Finding a crystal with a chosen effective electron mass among crystals of space group Amm2

The aim is to find which of 16 crystals of space group Amm2 has an effective electron mass of 0.31 mₑ to within 0.03 mₑ. Candidates are taken one at a time and calculated with PBEsol in Quantum ESPRESSO.

We start from results that are already available. Earlier calculations give the following values of band gap for the candidates.

| candidate | band gap (eV) |
|---|---|
| Ga2In2AsP3 | 0.554 |
| PbTiO3 | 1.919 |
| TaNbAg2O6 | 1.373 |
| NaLiB2Cl8 | 5.423 |
| Mg2Cd2TeSeS2 | 1.038 |
| CaZr2PbO6 | 3.213 |
| SrCaZr2O6 | 3.524 |
| CrMoO6 | 1.488 |
| Li8TiSnO8 | 3.429 |
| Mg2SeSO8 | 3.596 |
| Al4SbAs2P | 0.642 |
| AlGa2InP4 | 1.051 |
| Al4AsP3 | 1.187 |
| Al5GaN6 | 2.788 |
| NaLiB2H8 | 6.344 |
| BaZr3Pb2O9 | 3.222 |

For crystals of space group Amm2, earlier calculations show that the effective electron mass is mostly larger where the band gap is larger. We made use of this trend when choosing candidates. The search begins with Li8TiSnO8. Its effective electron mass is 0.74 mₑ. To bring the value down, we take Mg2Cd2TeSeS2, which has a smaller band gap (1.038 eV). This gives 0.16 mₑ. A linear estimate from the last two results gives a band gap of about 1.656 eV. The closest remaining candidate is CrMoO6, at 1.488 eV. It gives 0.87 mₑ. A straight-line estimate through the latest two results gives a band gap of about 1.133 eV. Of the candidates not yet calculated, Al4AsP3 lies nearest, at 1.187 eV, and yields 0.30 mₑ. This crystal therefore meets the requirement, which completes the search after four runs.